The aim is to find the pressure at which the density of Si4Sn3C (Pm) comes to 4.58 g/cm³, within 0.01 g/cm³, using SevenNet-0 calculations in SevenNet 0.13.0. Calculations can be carried out only at the following settings: 0, 0.5, 1 and 2 GPa.

At 0 GPa, the first run gives 4.46 g/cm³. Physically, pressure raises the density. The value so far being too low, the next run uses 1 GPa and produces 4.52 g/cm³. From a linear estimate through the last two runs, the target lies near 2.00 GPa. The run at 2 GPa, the closest available, gives 4.58 g/cm³. This meets the target of 4.58 g/cm³ within the tolerance, and no further runs are needed after three runs.